For GeC7 (P-43m), the biaxial strain in the (001) plane is sought that gives a density of 4.63 g/cm³, with a tolerance of 0.01 g/cm³. All runs use r2SCAN in the unnamed code. The available settings are limited to -1, -0.5, 0, +0.5 and +1 %, and each run uses one of these.

At 0 % the first result is 4.56 g/cm³. At this stage the result is too low, and stretching a crystal usually lowers its density. Setting -0.5 % is therefore run next. It gives 4.59 g/cm³. On a linear estimate the target lies at about -1.17 %. Of the settings available, -1 % is nearest. It gives 4.63 g/cm³. This is within the tolerance, and the search ends.